We look among 9 crystals of space group P-3m1 for one with a maximum zone-centre phonon frequency without LO shift of 643.10 cm⁻¹, within 20.00 cm⁻¹. The maximum zone-centre phonon frequency without LO shift is calculated with PBEsol in VASP, one candidate after another. For each candidate, the bulk modulus is already known from earlier calculations, and we list it below.

\begin{tabular}{lr}
\hline
candidate & bulk modulus (GPa) \\
\hline
Bi2SO2 & 107 \\
AlGa2Co2 & 153 \\
GaIn2Cu3O6 & 141 \\
Mg4ZnCdO6 & 160 \\
HfTa2C3 & 311 \\
ZrTaN2 & 290 \\
Sc3C2Br & 107 \\
GeSn & 49 \\
InAg2Au & 103 \\
\hline
\end{tabular}

The search is guided by a trend seen in earlier results for crystals of space group P-3m1, namely that those with a higher bulk modulus mostly also have a higher maximum zone-centre phonon frequency without LO shift.

1. We begin with Bi2SO2, whose maximum zone-centre phonon frequency without LO shift comes out at 376.28 cm⁻¹.
2. We are below the target, so a crystal with a higher bulk modulus comes next. For Mg4ZnCdO6, with 160 GPa, the value is 642.27 cm⁻¹.

After two runs, Mg4ZnCdO6 gives 642.27 cm⁻¹, close enough to 643.10 cm⁻¹ to end the search.